Search for a given mean nearest-neighbour distance among crystals of space group I-42d

Calculations with PET-OMat-S in UPET, done one candidate at a time, are used to find which of 14 crystals of space group I-42d has a mean nearest-neighbour distance of 2.84 Å within 0.02 Å.

Below, the candidates appear with their mean atomic mass, which is known in advance.

| candidate | mean atomic mass (u) |
|---|---|
| AgInTe2 | 119.47 |
| Ga2AsP | 61.34 |
| LiGaTe2 | 82.97 |
| LiInSe2 | 69.93 |
| LaY3Al8 | 51.79 |
| ZnSiP2 | 38.85 |
| AlInP2 | 50.94 |
| Zn2SeS | 60.45 |
| CuGeP2 | 49.53 |
| SiS2 | 30.74 |
| GaAlP2 | 39.66 |
| Cd2SeS | 83.96 |
| CdPbP2 | 95.39 |
| MgCdTe2 | 97.98 |

Among crystals of space group I-42d, a higher mean atomic mass has mostly gone with a larger mean nearest-neighbour distance in earlier results, and the search uses this to choose.

1. A first calculation, for SiS2, yields 2.15 Å.
2. With the result too low, CdPbP2 is chosen for its higher mean atomic mass of 95.39 u. It returns 2.61 Å.
3. Since the result falls short of the target, AgInTe2 follows, its mean atomic mass being higher at 119.47 u. The result is 2.83 Å.

This crystal matches the target of 2.84 Å and is the one that was looked for. The search ends after three runs.